At which biaxial strain in the (100) plane does the density of Ga2O3 (C2/m) come to 5.786 g/cm³, within 0.010 g/cm³? This is determined by calculations with PBEsol in VASP 6.6.1. Only -2.4, -1.2, 0, +1.2 and +2.4 % are available as settings for the runs.

At 0 %, the first calculation yields 5.885 g/cm³.

The result so far is too high, and stretching a crystal usually lowers its density. On that basis the search continues with +1.2 %, which returns 5.832 g/cm³.

By a linear estimate the target lies at about +2.2 %. The nearest setting, +2.4 %, is run next and gives 5.781 g/cm³.

This agrees with the target within tolerance, which ends the search.